A search among crystals that contain oxygen for a chosen refractive index at 589 nm with excitons

Which of 15 crystals that contain oxygen has a refractive index at 589 nm with excitons of 1.841, within 0.030? The refractive index at 589 nm with excitons is calculated for one candidate at a time, with G0W0+BSE in VASP. The structures were relaxed beforehand with r2SCAN, a different method. We already have the mean atomic mass for all candidates:

| candidate | structure | mean atomic mass (u) |
|---|---|---|
| MgO | R-3m | 20.2 |
| Ba2TiSnO6 | Fm-3m | 53.7 |
| ZnSiO3 | R-3 | 28.3 |
| CdTiO3 | R3c | 41.7 |
| BaHfAl2O6 | P4/mmm | 46.6 |
| InGaZnO4 | R3m | 44.8 |
| HfZnO3 | R-3 | 58.4 |
| K2TaNbO6 | Cm | 44.8 |
| Ga2O3 | R-3c | 37.5 |
| Sc2ZrPbO6 | R32 | 48.4 |
| SiGeO4 | I4_1md | 27.5 |
| Sr3HfSnO7 | I4mm | 56.0 |
| Al2O3 | C2/m | 20.4 |
| Ba3HfSnO7 | I4mm | 68.4 |
| MgZnO2 | P4/nmm | 30.4 |

Among crystals that contain oxygen, a higher mean atomic mass mostly goes with a higher refractive index at 589 nm with excitons. Earlier results show this. We use it to pick the next candidate.

1. First up: Sr3HfSnO7, with a refractive index at 589 nm with excitons of 2.030.
2. That is too high. So a crystal with a lower mean atomic mass comes next: InGaZnO4, whose mean atomic mass is 44.8 u. It gives 2.037.
3. This goes against the rule of thumb. InGaZnO4 moved the result away from the target. Other factors matter besides mean atomic mass. The search continues. Since the value is too high, Ga2O3 is chosen next for its lower mean atomic mass, 37.5 u. It gives 2.091.
4. The result for Ga2O3 moved away from the target. The rule of thumb failed here. Mean atomic mass is not all that counts. The search goes on. To bring the value down toward the target, we move to a lower mean atomic mass with Al2O3, whose mean atomic mass is 20.4 u. Its result is 1.699.
5. The linear estimate is a mean atomic mass of about 26.6 u. Nearest among the rest is SiGeO4, with 27.5 u. Its result is 1.856.

Close enough. This is the crystal with a result near 1.841, and no more candidates are needed.